At what strain along [0001] under uniaxial stress does the volume per atom of FeRuBi2O6 (R3) come to 12.43 Å³, within 0.01 Å³? Calculations with r2SCAN in VASP 6.6.1 will settle this. It is worth stating the constraint explicitly: the only settings available for runs are -1.6, -0.8, 0, +0.8 and +1.6 %.

The first calculation is done at 0 %. It gives 12.53 Å³.

The value so far is too high. Since stretching a crystal usually gives it more volume, the next setting should lie on the side this indicates, and so we take -0.8 %, which gives 12.48 Å³.

A straight line through the last two runs reaches the target at about -1.60 %. The nearest available setting is -1.6 %, and it gives 12.42 Å³.

That lies within the tolerance of the target, so the search ends here.